At which biaxial strain in the (001) plane does the volume per atom of CoSb2 (P2_1/c) come to 20.08 Å³, within 0.04 Å³? This question is addressed by PBEsol calculations performed with VASP. Runs are available exclusively at 0, +1, +2 and +3 %, and no intermediate settings were examined.

Starting at 0 %, we obtain 19.55 Å³.

The present value is too low. Because stretching a crystal usually gives it more volume, the appropriate next setting is +2 %, and this yields 20.09 Å³.

This value meets the target within the tolerance, and no further calculations are required.

Interpolation between runs places the exact target of 20.08 Å³ at approximately +1.96 %.